## Finding the pressure that sets the band gap of MgTiO3 (R-3)

We look for the pressure that brings the band gap of MgTiO3 (R-3) to 3.737 eV. A deviation of 0.004 eV is allowed. The method is PBE+D2, in Quantum ESPRESSO. Relaxation of the structures was done earlier, with PBEsol. We can run the calculation at 0, 2.5, 5 and 10 GPa only.

We begin at 2.5 GPa and get 3.674 eV. Too low. One point cannot show the direction. We try 0 GPa and get 3.648 eV.

A linear estimate from the last two runs gives about 8.6 GPa. The closest setting we can use is 10 GPa. The result is 3.738 eV. The value lies within the tolerance, so we stop.